Locating a crystal with a chosen transverse speed of sound among crystals of space group Fm-3m that contain oxygen

Using SevenNet-0 in SevenNet 0.13.0, we went through 11 crystals of space group Fm-3m that contain oxygen one candidate at a time, looking for one with a transverse speed of sound of 4.469 km/s, within 0.100 km/s. For guidance we list the known mean atomic mass of each candidate:

| candidate | mean atomic mass (u) |
|---|---|
| Ba2ZrTaO6 | 64 |
| Na2NbSbO6 | 36 |
| BaCaZr2O6 | 46 |
| In6IrSi2O8 | 63 |
| Ba2TiTaO6 | 60 |
| BaSrNb2O6 | 51 |
| Ba2CoReO6 | 62 |
| CaSb2O6 | 42 |
| BaCaHf2O6 | 63 |
| TiSnPb2O6 | 68 |
| BaSrTa2O6 | 68 |

Among crystals of space group Fm-3m that contain oxygen, a higher mean atomic mass has mostly gone together with a lower transverse speed of sound in earlier results. This trend guides which candidate we try next.

Calculating BaSrTa2O6 first, we find a transverse speed of sound of 3.028 km/s.

This is too low, so we turn to a crystal with a lower mean atomic mass: BaCaZr2O6, whose mean atomic mass is 46 u. It gives 4.134 km/s.

The result falls short of the target, which points to a lower mean atomic mass. We therefore take CaSb2O6 (42 u) and obtain 4.445 km/s.

The result falls within the tolerance, so this is the crystal the search was after.